Screening of crystals of space group Pmm2 for a given band gap

Among 13 crystals of space group Pmm2, one with a band gap of 0.84 eV (tolerance 0.10 eV) is sought. Candidates are calculated one by one using G0W0@PBE in VASP. Structures used here come from an earlier relaxation with PBE.

The known mean atomic mass of each candidate is listed below.

```json
[
  {"candidate": "BaPbAsI", "mean atomic mass (u)": 137},
  {"candidate": "Ba2ScTaO6", "mean atomic mass (u)": 60},
  {"candidate": "ZrHf2GeO8", "mean atomic mass (u)": 54},
  {"candidate": "ZrGeSn2O8", "mean atomic mass (u)": 44},
  {"candidate": "AlGa3As2P2", "mean atomic mass (u)": 56},
  {"candidate": "Al3GaAs2P2", "mean atomic mass (u)": 45},
  {"candidate": "Ga3InAs3P", "mean atomic mass (u)": 72},
  {"candidate": "LiZr2AlO6", "mean atomic mass (u)": 31},
  {"candidate": "Ba2HfTiO6", "mean atomic mass (u)": 60},
  {"candidate": "AlGaIn2As2P2", "mean atomic mass (u)": 67},
  {"candidate": "Al2Ga2AsP3", "mean atomic mass (u)": 45},
  {"candidate": "TaNb3N4", "mean atomic mass (u)": 64},
  {"candidate": "MgCdSeS", "mean atomic mass (u)": 62}
]
```

The choice of candidates follows a trend seen earlier for crystals of space group Pmm2. Where the mean atomic mass is higher, the band gap is mostly smaller. First candidate: ZrHf2GeO8. Calculated band gap: 2.08 eV. The result is too high. Ga3InAs3P, with a higher mean atomic mass (72 u), follows and gives 0.84 eV. That matches the target of 0.84 eV, so this crystal is the one sought. The search is complete after two runs.